Using rev-vdW-DF2 in VASP, we calculate the band gap of 13 crystals that contain nitrogen one at a time until we find one at 3.062 eV, within 0.100 eV.

Previous calculations supply the mean nearest-neighbour distance of each candidate. They are summarised in the following table.

\begin{tabular}{lrr}
\hline
candidate & structure & mean nearest-neighbour distance (Å) \\
\hline
Al3B5N8 & Imm2 & 1.52 \\
Ga2PN & Amm2 & 1.96 \\
Ge2NF & Pmn2\_1 & 2.06 \\
AlB7N8 & Pmm2 & 1.48 \\
ScB5N6 & Cm & 1.51 \\
Al3B3PN5 & P-6m2 & 1.72 \\
Sb4IN & P3m1 & 2.79 \\
HfNbN2 & P4/mmm & 2.24 \\
GaB3P2N2 & P-6m2 & 1.78 \\
B8SbN7 & Fmm2 & 1.52 \\
ScGa2BN4 & P-6m2 & 1.84 \\
ZnNiN2Cl2 & Amm2 & 1.99 \\
MoN & NiAs type & 2.17 \\
\hline
\end{tabular}

We let earlier results guide the search. For crystals that contain nitrogen, those with a larger mean nearest-neighbour distance have mostly shown a smaller band gap.

For the first candidate, Sb4IN, the result is 0.000 eV. The result is below the target, which points to a crystal with a smaller mean nearest-neighbour distance. Next is GaB3P2N2 (1.78 Å), giving 0.698 eV. Too low. We therefore moved to a smaller mean nearest-neighbour distance and took ScB5N6, with 1.51 Å. It yields 3.010 eV. This is within the tolerance, so this crystal is the one sought.